The task is to find the share of C replaced by B at which Nb2Si3C5 (Imm2) has a lattice parameter c of 4.6081 Å, to within 0.0050 Å. The answer is sought through PET-MAD-S 1.6 calculations in UPET. Calculations are available at the following settings only: 0, 4, 10 and 20 %.

At 0 %, the starting point, the result is 4.6352 Å.

At the extreme setting used first, the value was too high. This leaves only the settings on one side to be tried. The run at 4 % gives 4.6267 Å.

A straight line through the last two runs reaches the target at about 12.8 %. The nearest available setting, 10 %, gives 4.6073 Å.

The result meets the target within the tolerance, and the search stops here, after three runs.